The question is which of 11 crystals of space group P-43m that contain selenium has a density of 4.33 g/cm³, within 0.05 g/cm³. I calculated candidates one at a time using r2SCAN in VASP 6.6.1. This table gives the mean atomic mass of each candidate, known before the search.

| candidate | mean atomic mass (u) |
|---|---|
| Zn4SeS3 | 54.6 |
| Zn4Se3S | 66.3 |
| Cd4Te3Se | 113.9 |
| BeCd3Se4 | 82.8 |
| Zn3CdSe4 | 78.1 |
| Hg4Te3Se | 158.0 |
| MnBe3Se4 | 49.7 |
| Na3YZnSe4 | 59.9 |
| Zn3BeSe4 | 65.1 |
| Zn4Te3Se | 90.4 |
| Mn3BeSe4 | 61.2 |

For crystals of space group P-43m that contain selenium, earlier results point to a pattern: a higher mean atomic mass usually comes with a higher density. That is what I went by here.

1. First candidate: Zn3CdSe4, with 5.36 g/cm³.
2. That is too high, so next is a crystal with a lower mean atomic mass: Zn4SeS3, with 54.6 u. It gives 4.46 g/cm³.
3. From a linear estimate over the last two runs, the mean atomic mass should be about 51.2 u. The closest remaining candidate is MnBe3Se4 at 49.7 u, which gives 4.30 g/cm³.

That is close enough to 4.33 g/cm³, so the search ends with this crystal.